Which biaxial strain in the (0001) plane gives GaInN2 (R-3m) the elastic constant C11 I want

To find the biaxial strain in the (0001) plane at which the elastic constant C11 of GaInN2 (R-3m) comes to 408 GPa, give or take 6 GPa, I did a series of PBEsol runs in Quantum ESPRESSO 7.5. The only settings available for runs are -3, -2, -1 and 0 %.

Starting at 0 %, I get 327 GPa. Since the starting setting was already an extreme one and the result was too low, I could only move in one direction. The next run, with -2 %, gives 407 GPa. This meets the target of 408 GPa within the tolerance, and I stopped after two runs.